## Finding the strain along [1-100] under uniaxial stress that gives B6O (R-3m) a chosen transverse strain

We want to find the strain along [1-100] under uniaxial stress at which the transverse strain of B6O (R-3m) reaches 0.258 %, within 0.020 %. To answer this, we run PET-MAD-S 1.6+D3(BJ) calculations in UPET. For this question, results are available only for -1.6, -0.8, +0.8 and +1.6 %.

At +0.8 %, the first calculation yields −0.113 %. The result is too low. Physics helps with the next choice here: a crystal that is stretched in one direction usually shrinks across it. Following this, we move to −0.8 %, which gives 0.134 %. A linear estimate from the last two runs points to about −1.60 %. The nearest setting we can use is −1.6 %, and it gives 0.268 %. This is within the tolerance, so the search ends here.